Among 14 crystals that contain silicon, we search for one with a minimum direct gap of 3.384 eV, within 0.100 eV. Candidates are calculated one at a time with optB88-vdW in CP2K. Structural relaxation preceded these calculations and was done with PBE. For all candidates, the mean atomic mass is known beforehand:

| candidate | mean atomic mass (u) |
|---|---|
| SiGeO4 (P2_1) | 27.5 |
| SiGe4 (C2/m) | 63.7 |
| Si3Ge3N8 (R3) | 29.6 |
| HfSi4C5 (P3m1) | 35.1 |
| Si4GeC5 (P3m1) | 24.5 |
| TiSi2O6 (C222) | 22.2 |
| Hf3SiO8 (C2/m) | 57.6 |
| SiGe5N8 (I-4) | 35.9 |
| Ti3SiO8 (C2/m) | 25.0 |
| SiC (wurtzite) | 20.0 |
| Si3N4 (P6_3/m) | 20.0 |
| Si4SnC5 (R3m) | 29.1 |
| SiSn3O8 (C2/m) | 42.7 |
| Ti2Pt2SiGe (P-4m2) | 97.8 |

Earlier results for crystals that contain silicon show that those with a higher mean atomic mass mostly have a smaller minimum direct gap, which guides the choice. We start with Ti3SiO8, which gives 1.444 eV. This is too low, so a crystal with a lower mean atomic mass is next: Si3N4, at 20.0 u. It gives 4.592 eV. The last two results, joined by a straight line, point to a mean atomic mass of about 21.9 u. The nearest candidate left is TiSi2O6 (22.2 u), which gives 4.095 eV. Since the value exceeds the target, Si4GeC5 follows, with a higher mean atomic mass (24.5 u) and a result of 3.432 eV. With the target of 3.384 eV met within tolerance, this crystal ends the search. In total, four runs were made.